**ZrC (zinc blende): finding the share of Zr replaced by Sn that gives a chosen density**

Which share of Zr replaced by Sn brings the density of ZrC (zinc blende) to 5.3 g/cm³, within 0.1 g/cm³? Calculations with PET-OMAD-S, carried out in UPET 0.3.1, settle this. Only the settings 0, 25, 50, 75 and 100 % can be computed.

At 75 %, the calculation yields 6.4 g/cm³.
The first result is too high. A second run at 50 % is needed to see the trend, and it gives 6.0 g/cm³.
A linear estimate from the last two runs puts the target near 6 %. We run at 0 %, the closest available setting, and obtain 5.3 g/cm³.
With this result the target is met within the tolerance. In total the search took three runs.